Finding the share of Si replaced by Sn at which TiSi3O8 (P3m1) reaches a target volume per atom

To locate the share of Si replaced by Sn at which TiSi3O8 (P3m1) attains a volume per atom of 18.316 Å³ within 0.400 Å³, we performed rigid-ion Morse calculations in LAMMPS 22 Jul 2025 at several settings. Runs are available at 0, 33.3, 66.7 and 100 % and at no other setting.

At 66.7 %, the starting point of the search, the result is 24.224 Å³. Because the value is too high and the direction of the change is not yet known, a second calculation is carried out at 33.3 %, giving 21.250 Å³. Fitting a straight line to the last two results suggests a setting of about 0 %. The run at 0 %, which is closest to this estimate, gives 18.482 Å³. Since this falls inside the tolerance, the search ends, after three runs in total.